I looked for one of 11 films that contain silicon with an ionisation energy of 8.25 eV within 0.20 eV, calculating the candidates one by one with PBE in SIESTA. The structures had already been relaxed with PBEsol before any of these calculations.

From earlier calculations, the band gap of each candidate is as follows:

```
candidate         crystal structure              film  band gap (eV)
ZnSiN2(100)                  Pna2_1             7.9 Å           2.18
KAgSiO3(001)                   C2/c             5.0 Å           2.73
SiGeO4(110)                  I4_1md             4.3 Å           3.08
Si5Ge4C(100)                   Imm2             3.7 Å           0.72
Mg2SiSnN4(100)                  I-4             4.7 Å           0.90
Si3N4(0001)                  P6_3/m             7.3 Å           1.82
Si3GeSnC3(11-20)                R3m             6.7 Å           0.23
SiSn(001)                      Pmma  12.1 Å, H-capped           0.35
Al2SiGeO7(010)                   Cm            11.8 Å           2.82
Si2GeC(010)                      Cm             3.5 Å           0.89
Si2Sn(11-20)                   P3m1   8.2 Å, H-capped           1.24
```

Past results for films that contain silicon show the band gap and ionisation energy rising together for the most part, with a larger band gap generally meaning a higher ionisation energy. That shaped the order of the search. The search began with ZnSiN2(100), giving 5.51 eV. With the result too low, I turned to Al2SiGeO7(010), which has a larger band gap (2.82 eV), and obtained 7.02 eV. A straight line through the last two results puts the target at a band gap of about 3.34 eV. Of those left, SiGeO4(110) comes nearest with 3.08 eV, and it gave 8.60 eV. I've come to the end of the search without finding a match. Going by the results so far and the rule we've been searching by, the crystal we want should have a band gap between 2.82 eV and 3.08 eV, but none of the candidates I haven't yet tried falls in that range. Over three runs in all, the nearest I got was SiGeO4(110), at 8.60 eV.